Identifying a crystal with a given volume per atom among crystals of space group I4/mmm

Among 16 crystals of space group I4/mmm, we look for a volume per atom of 23.9 Å³, allowing a tolerance of 0.8 Å³. The volume per atom is computed with MACE-MPA-0 in MACE, one candidate at a time. As a guide, the known values of the mean atomic mass are listed below for each candidate.

| candidate | mean atomic mass (u) |
|---|---|
| Sr2SnO4 | 51.14 |
| SrPd2Sb2 | 108.80 |
| Ba2RuO4 | 62.82 |
| SnBi4 | 190.93 |
| Sn4PbTe4S | 122.45 |
| Sr4Bi2O | 112.06 |
| Co2Pt3Si10 | 65.60 |
| YPt2Si2 | 107.05 |
| Ni5Cu3 | 60.51 |
| Na5Sr2As3 | 51.50 |
| VCo4Si10 | 37.83 |
| GdC2 | 60.42 |
| Co4Ni3 | 58.83 |
| MoSi2 | 50.71 |
| Ga2SeO2 | 50.08 |
| Sr3Zr2O7 | 46.44 |

Earlier results for crystals of space group I4/mmm show a tendency for the volume per atom to be larger when the mean atomic mass is higher. This is used to guide the selection.

A first calculation for Ni5Cu3 yields 11.3 Å³.

This is too low, so a crystal with a higher mean atomic mass comes next: Sn4PbTe4S, whose mean atomic mass is 122.45 u. It gives 31.7 Å³.

A straight line through the last two results puts the target at a mean atomic mass of about 98.77 u. Of the crystals left, YPt2Si2 comes nearest, with 107.05 u, and gives 17.3 Å³.

The last two results define a straight line that reaches the target at a mean atomic mass of about 114.11 u. The nearest candidate still available is Sr4Bi2O, with 112.06 u, and its result is 32.0 Å³.

The result lies above the target. Moving to a lower mean atomic mass, we calculate SrPd2Sb2 (mean atomic mass 108.80 u) and find 24.3 Å³.

The search thus ends with this crystal, which meets the target within the tolerance.